### ZnS (wurtzite): elastic constant C12 controlled by biaxial strain in the (0001) plane

Target: an elastic constant C12 of 56.86 GPa ± 0.60 GPa for ZnS (wurtzite). Setting varied: biaxial strain in the (0001) plane. Method: PBEsol, run in Quantum ESPRESSO 7.5. Only the settings 0, +0.75, +1.5 and +2.25 % are available for runs.

The search starts at 0 %, which gives 60.72 GPa. With the first run at the edge of the range already too high, the remaining candidates all lie on one side. The next is +1.5 %, with 53.20 GPa. A straight line through the last two runs reaches the target at about +0.77 %. The nearest available setting is +0.75 %, which gives 56.47 GPa. That is within the tolerance. The search stops here, after three runs.